Our target is an electron affinity of 2.013 eV, with a tolerance of 0.100 eV. The candidates are 9 films that contain nitrogen. We compute their electron affinities one by one with PBEsol+D3(BJ) in GPAW. All crystal structures had been optimized with PBE before the calculations.

Earlier calculations give the band gap of each candidate. The table below lists these values.

```
candidate       crystal structure    film  band gap (eV)
Ca2NF(11-20)                 R-3m   7.1 Å          0.968
GaAlN2(11-20)                P3m1   9.5 Å          2.255
Al2BN3(100)                Cmc2_1  13.4 Å          2.987
GaN(110)              zinc blende   9.6 Å          1.485
ZnSiN2(11-20)                 R3m   9.2 Å          1.123
HgGeAsN(11-20)               P3m1   7.7 Å          0.964
AlN(10-10)               wurtzite  10.8 Å          2.630
GaInN2(010)                Pmc2_1  17.7 Å          0.418
Ga3As2N(100)                 Imm2   7.6 Å          1.170
```

Earlier results for films that contain nitrogen show a trend. Those with a larger band gap mostly have a smaller electron affinity. We use this to guide the choice.

1. Step 1: calculate ZnSiN2(11-20). The result is 4.350 eV.
2. The last result lies above the target. We pick Al2BN3(100), since its band gap of 2.987 eV is larger. Its result is 1.995 eV.

This is within the tolerance. So this crystal is the one we were looking for.